The question here is at which strain along [110] under uniaxial stress the volume per atom of Ba2YTaO6 (P4/mmm) reaches 14.872 Å³, within 0.020 Å³. Calculations with PBEsol in VASP 6.6.1 are used to answer it. Only the settings -2, -1, 0, +1 and +2 % can be used for the calculations.

Starting at 0 %, the calculation gives 14.960 Å³. With the result too high, the choice of the next setting follows from the fact that stretching a crystal usually gives it more volume. Running -1 % gives 14.869 Å³. This is within the tolerance, so the search ends here after two runs.